### Progress report: searching crystals of space group Pm for a given minimum direct gap

My aim is a crystal among 11 crystals of space group Pm with a minimum direct gap of 1.7 eV, give or take 0.1 eV. I run PBEsol calculations in Quantum ESPRESSO 7.5 for one candidate after another. All structures were relaxed beforehand with PBE, and I kept them fixed for the calculations reported here.

For every candidate I already have the mean atomic mass, given in this table.

| candidate | mean atomic mass (u) |
|---|---|
| AlGa2InP4 | 51 |
| Si3Ge3N8 | 30 |
| BeCd2HgTe4 | 118 |
| BeCd2HgS4 | 70 |
| Al2GaSb2As | 74 |
| GaIn2BN4 | 46 |
| BeCd2HgSe4 | 94 |
| Si2GePbO8 | 39 |
| TaNbV2O10 | 38 |
| TaSbO5 | 55 |
| HfSiC2 | 58 |

To choose the next candidate, I relied on earlier results for crystals of space group Pm: in these, a higher mean atomic mass mostly comes with a smaller minimum direct gap. The first calculation, for Si2GePbO8, gives 0.7 eV. Since the result is too low, I moved to Si3Ge3N8, whose mean atomic mass is lower at 30 u. The result is 3.1 eV. A straight line through the last two results puts the target at a mean atomic mass of about 35 u. Of the remaining candidates, TaNbV2O10 comes nearest (38 u), and it gives 1.8 eV. This crystal meets the target of 1.7 eV, and I stopped the search here.